# Determination of the strain along [001] under uniaxial stress at which SrCaZrTiO6 (P-42c) attains a prescribed mean nearest-neighbour distance

Calculations with rigid-ion Morse, performed with LAMMPS 22 Jul 2025, are used to establish at which strain along [001] under uniaxial stress the mean nearest-neighbour distance of SrCaZrTiO6 (P-42c) comes to 2.1057 Å within 0.0010 Å. The settings open to calculation are restricted to -1, 0, +1 and +2 %.

A value of 2.0975 Å results from the first run, at 0 %. Because the current result is too low and stretching a crystal usually moves its atoms apart, the search proceeds to +2 %. The value found there is 2.1081 Å. The results at 0 % and +2 % bracket the target. A run is therefore made at +1 %, between them, and yields 2.1031 Å. Although the results for the neighbouring settings +1 % and +2 % lie on either side of the target of 2.1057 Å, both fall outside the tolerance. The best available result is therefore that for +2 %, namely 2.1081 Å. If the result is assumed to vary linearly between +1 % and +2 %, the target corresponds to about +1.5 %.

All runs described in the preceding paragraphs are collected in the following table, in the order in which they were performed.

```
strain (%)  mean nearest-neighbour distance (Å)
0                                        2.0975
2                                        2.1081
1                                        2.1031
```